## Screening crystals that contain beryllium by volume per atom

The question: which of 12 crystals that contain beryllium has a volume per atom of 22.4 Å³, within 0.6 Å³? The volume per atom is calculated with PBE in VASP, one candidate at a time.

The mean atomic mass is available for all candidates:

```
candidate  structure  mean atomic mass (u)
BeH2            R-3m                  3.68
Be2S            Pnma                 16.69
KBe4I         P4/mmm                 33.67
Be8H           P-6m2                  8.12
Be2Se           P2/c                 32.33
BeGe           P-3m1                 40.82
Be2H3          Fd-3m                  4.21
TaBe           Fd-3m                 94.98
ZnBe2Se3        P6mm                 53.39
Be4Se3         P-42m                 38.99
Zn3BeSe4          Cm                 65.13
BeB3N3          P6mm                 11.92
```

For crystals that contain beryllium, mean atomic mass and volume per atom tend to rise together. A higher mean atomic mass mostly means a larger volume per atom. This trend steers the search.

1. We start with BeB3N3. The result is 10.8 Å³.
2. The result is too low. Zn3BeSe4 has a higher mean atomic mass, namely 65.13 u. It comes out at 22.1 Å³.

That crystal meets the target of 22.4 Å³. The search ends after two runs.